Goal: a density of 6.733 g/cm³ for WO3 (Cmcm), within 0.004 g/cm³, by varying the strain along [100] under uniaxial stress. All runs use MACE-MPA-0 in MACE 0.3.16. Only the settings -3, -2, -1 and 0 % are available for runs.

The search starts at 0 % with a result of 6.650 g/cm³. The value is too low, and stretching a crystal usually lowers its density. The next setting is therefore -1 %, with a result of 6.677 g/cm³.

Drawing a straight line through the last two runs puts the target at about -3.1 %. The run at -3 %, nearest to it, gives 6.730 g/cm³. The tolerance is met, which completes the search after three runs.

Each run from this workflow appears below, in the sequence in which it was made.

| strain (%) | density (g/cm³) |
|---|---|
| 0 | 6.650 |
| -1 | 6.677 |
| -3 | 6.730 |